In this example we ask which of 12 crystals of space group P31m has a lattice parameter a of 7.8324 Å, within 0.0300 Å. The lattice parameter a is calculated for one candidate at a time, using Stillinger-Weber in LAMMPS 22 Jul 2025.

Before we begin, we collect the known values of mean atomic mass for all candidates in a table.

```
candidate       mean atomic mass (u)
ZnCd5S6                           68
Zn6Te3Se2S                        80
Cd3Te2S                          104
ZnHg5Te6                         153
Cd6Te3Se2S                       104
Zn3Hg3Te2Se3S                    110
Zn3CdHg2Te3Se3                   111
Zn6Te3SeS2                        77
CdHg5Te6                         157
Zn5CdS6                           53
Cd3Hg3TeSe2S3                    110
Zn6Cd6Te2SeS9                     70
```

Among crystals of space group P31m, a higher mean atomic mass has mostly gone together with a larger lattice parameter a in earlier results. This helps us decide which candidate to try next.

A first calculation is made for Cd3Te2S. The result is 7.6577 Å.

The result falls short of the target. Following the rule of thumb, we move to a higher mean atomic mass and calculate Zn3Hg3Te2Se3S, whose mean atomic mass is 110 u. The result is 7.3067 Å.

The result for Zn3Hg3Te2Se3S has moved away from the target, contrary to the rule of thumb. This shows that the mean atomic mass is not the only factor that matters. Since the value is too low, the next candidate should have a higher mean atomic mass. We take CdHg5Te6 (157 u) and find 7.9156 Å.

A linear estimate from the last two results suggests a mean atomic mass of roughly 151 u. Among those left, ZnHg5Te6 is the nearest, at 153 u. Its result is 7.8380 Å.

Its value matches the target of 7.8324 Å within the tolerance, so this crystal is the one we sought.